# Solution: choosing one of the crystals that contain osmium by its maximum atomic spin moment

I search 11 crystals that contain osmium for a maximum atomic spin moment of 1.72 μB, allowing 0.20 μB. One candidate at a time, I compute the maximum atomic spin moment with PBE+U in VASP 6.6.1.

Here is the volume per atom of each candidate as known from earlier calculations.

| candidate | volume per atom (Å³) |
|---|---|
| EuOsC2 (Cmcm) | 15.7 |
| GdOs4Sn6 (I-42m) | 21.9 |
| EuGa3Os (Pm-3m) | 18.9 |
| Gd2Co3OsGe4 (P-4m2) | 16.8 |
| GdAlOs2C (Cmcm) | 16.2 |
| EuGa10Os2 (Cmcm) | 17.3 |
| La4Fe2Os4O19 (I222) | 12.9 |
| V2OsReO8 (P2_1/m) | 10.9 |
| Co2Os2O7 (Fd-3m) | 11.3 |
| Eu2Ga10PtOs2 (P4/mbm) | 18.0 |
| Fe2OsReO8 (P2_1/m) | 11.0 |

I choose using a trend from earlier results for crystals that contain osmium: where the volume per atom is larger, the maximum atomic spin moment is mostly larger as well. For GdAlOs2C, my first candidate, I obtain 6.90 μB. The value is too high, so the next candidate is V2OsReO8, with a smaller volume per atom of 10.9 Å³. It yields 1.79 μB. The result is within the tolerance, so this is the crystal I wanted.